Target: a density of 3.3 g/cm³, within 0.3 g/cm³, among 13 crystals of three elements. Each candidate is calculated separately with PBE in VASP.

The mean atomic mass is already known for each candidate:

```
candidate     structure  mean atomic mass (u)
Ni5PdSn2           Pmm2                 79.66
ZrCoSb     half-Heusler                 90.64
ZnCuSe2          Pmc2_1                 71.72
SrCa2F6          I4/mmm                 31.31
Na2NCl            P-6m2                 23.86
CsInI2            P-3m1                125.38
Nb3Al2W3            R32                110.53
NiPdSn2           P-3m1                100.63
In2Ag2Bi           P3m1                130.87
KBiO2          P6_3/mmc                 70.02
LiVS3               R3c                 30.81
ZrHf3O8              Cm                 62.89
Eu3Te2S           P-3m1                123.86
```

Earlier results for crystals of three elements show that those with a higher mean atomic mass mostly have a higher density as well. That guides which candidate to try.

1. Candidate 1 is ZrCoSb, with a density of 8.0 g/cm³.
2. Too high. Going to a lower mean atomic mass, I picked LiVS3 (30.81 u), which gives 2.9 g/cm³.
3. The last two results, joined by a straight line, point to a mean atomic mass of about 35.50 u. Among the candidates left, SrCa2F6 is nearest, with 31.31 u, and gives 3.5 g/cm³.

This result fits, so this crystal is the answer and the search ends.